Tuning the minimum direct gap of Ge2PbTe3 (P-3m1) by biaxial strain in the (0001) plane

We search for the biaxial strain in the (0001) plane that brings the minimum direct gap of Ge2PbTe3 (P-3m1) to 0.84 eV ± 0.01 eV, using mBJ in VASP 6.6.1. The calculations start from structures that had already been relaxed with PBE. No settings other than -0.5, 0, +0.5 and +1 % can be run.

Starting from 0 % gives 0.73 eV.

This is too low, and one run does not show which way to go. A second run at -0.5 % gives 0.67 eV.

The last two runs, joined by a straight line, point to about +0.92 %. At +1 %, the nearest setting available, the result is 0.84 eV.

This is within the tolerance, so the search ends after three runs.